## Density of Ge (diamond) as a function of strain along [111] under uniaxial stress

Target: a density of 5.320 g/cm³ for Ge (diamond), to within 0.005 g/cm³. Variable: strain along [111] under uniaxial stress. Calculations: Tersoff, LAMMPS. Calculations are available only at 0, +0.75, +1.5 and +2.25 %.

The first run, at +2.25 %, gives 5.249 g/cm³. It is known that stretching a crystal usually lowers its density. As the value so far is too low, the search continued with +0.75 %. The result was 5.303 g/cm³. A straight line through the last two results puts the target near +0.28 %. At 0 %, the nearest setting available, the value is 5.330 g/cm³. The target 5.320 g/cm³ lies between the results for 0 % and +0.75 %, which are adjacent settings. Neither is within the tolerance. Of the two, 0 % is closer (5.330 g/cm³). A straight line between them gives about +0.28 % for the target.